## Finding the thickness of a film with (110) faces that gives InSb (zinc blende) the ionisation energy we want

Which thickness of a film with (110) faces gives InSb (zinc blende) an ionisation energy of 4.524 eV, to within 0.007 eV? We find out by calculating with PBE+D3(BJ) in GPAW. The geometry comes from another method: we relax each crystal structure with PBE before computing anything else. We can only run calculations at 4.7, 9.4, 14.1 and 18.8 Å, so those are the settings we have to work with.

We start at 4.7 Å and get 4.803 eV. Starting at an end of the range, we get a value that is too high. That leaves one direction to search in. 14.1 Å comes next and gives 4.522 eV. That falls inside the tolerance around the target, and we are done after two runs.